The aim is to find, among 12 crystals of space group P6_3/mmc that contain tellurium, a crystal whose formation energy is -0.94 eV/atom to within 0.04 eV/atom. Candidates were calculated one after another using PBE in VASP.

The table below gives, for each candidate, the mean nearest-neighbour distance obtained in earlier calculations.

```
candidate  mean nearest-neighbour distance (Å)
CsLiTe2                                 3.1364
RbLiTe2                                 3.0967
KLiTe2                                  3.0604
BaTiTe3                                 2.9981
AlInTe3                                 2.8184
NaAuTe                                  2.9680
NaLiTe2                                 2.9855
Na2Te                                   3.1830
BaZrTe3                                 3.1091
CdTe                                    2.8498
HgTe                                    2.8108
GaInTe3                                 2.8591
```

Among crystals of space group P6_3/mmc that contain tellurium, a larger mean nearest-neighbour distance has in earlier results mostly gone together with a lower formation energy, and the search makes use of this.

Starting with BaTiTe3, the result is -1.07 eV/atom. The next candidate is NaAuTe, selected for its smaller mean nearest-neighbour distance of 2.9680 Å, since the previous value was too low. Its result is -0.54 eV/atom. The last two results define a straight line. It reaches the target at a mean nearest-neighbour distance of about 2.9907 Å. Among those left, NaLiTe2 is closest, at 2.9855 Å, and gives -0.67 eV/atom. With three runs completed, the search is closed without a result. The wanted crystal is expected to have a mean nearest-neighbour distance somewhere between 2.9855 Å and 2.9981 Å, according to the results and the rule followed throughout, and no untried candidate meets this condition. The closest value was -1.07 eV/atom, found for BaTiTe3.